Ni4Si3Ge (Pm): adjusting share of Ni replaced by Pd to reach a set mean nearest-neighbour distance

We looked for the share of Ni replaced by Pd at which Ni4Si3Ge (Pm) has a mean nearest-neighbour distance of 2.47 Å, to within 0.01 Å, using PET-OMat-S in UPET. Runs were only possible at 0, 25, 50, 75 and 100 %.

A first run was made at 0 % and gave 2.30 Å.
After the first run at the end of the range gave too low a value, the only settings left were on one side of it. We ran 25 % next. The result was 2.34 Å.
Still short of the target, though moving the right way. We went on to 50 %, which gave 2.37 Å.
The direction was right, but the step fell short. We went further, to 75 %, and got 2.41 Å.
This moved toward the target without reaching it, so we continued to 100 %. The result was 2.47 Å.
That result met the target of 2.47 Å, and no further runs were made.